GaIn3P4 (P-43m): solving for the strain along [111] under uniaxial stress at a wanted minimum direct gap

Target: minimum direct gap of GaIn3P4 (P-43m) equal to 2.29 eV within 0.01 eV, varying strain along [111] under uniaxial stress. Method PBE0@PBE, code GPAW. The input structures are PBEsol-relaxed. The setting can only take the values -3, -2, -1 and 0 %.

First run, at 0 %: 2.31 eV. Result of the first run is too high, and it was taken at the outermost setting. The search therefore continues on the only side left, with -1 %, giving 2.29 eV. The target was 2.29 eV, and this result is within the tolerance, which ends the search.